Goal: the strain along [11-20] under uniaxial stress at which MgCd3Te4 (P3m1) has a volume per atom of 36.07 Å³, within 0.02 Å³. Calculations with PBE in VASP. Only 0, +1, +2 and +3 % are available as settings.

Start at 0 %, giving 35.83 Å³. The result so far is too low, and stretching a crystal usually gives it more volume. +2 % is therefore next and gives 36.06 Å³. This lies within tolerance. No further runs are needed.